At what share of As replaced by Bi does the Young's modulus of InAs (zinc blende) reach 39.1 GPa, within 0.5 GPa? Calculations with PBEsol in the unnamed code are used to answer this. Only the settings 0, 25, 50, 75 and 100 % may be used for the runs.

At 0 %, the starting point, the result is 68.5 GPa. At the extreme setting used first, the value was too high. This leaves only the settings on one side to be tried. The run at 25 % gives 57.5 GPa. From the last two runs, a linear estimate puts the target at about 67 %. At 75 %, the nearest setting to this, the result is 40.6 GPa. The last step went the right way but not far enough, so the next run is at 100 %, further on. It gives 38.1 GPa. No available setting meets the target. Settings 75 % and 100 % are adjacent and bracket 39.1 GPa, yet both miss it by more than the tolerance. The nearer result, 38.1 GPa, comes from 100 %, and a straight line between the two results crosses the target at roughly 90 %.